The biaxial strain in the (0001) plane at which PbIBr (R3m) attains a volume per atom of 40.77 Å³, within 0.06 Å³, is sought through calculations with optB88-vdW in CP2K 2026.2. Values exist only at -1.2, 0, +1.2 and +2.4 %, with no intermediate settings.

A first calculation at 0 % yields 40.41 Å³. With the current value too low, the search moves to +2.4 %, because stretching a crystal usually gives it more volume. This setting gives 41.14 Å³. By a straight line through the two latest runs, the target lies at about +1.2 %, so +1.2 % is next, giving 40.80 Å³. This is within the tolerance of the target, and the search ends.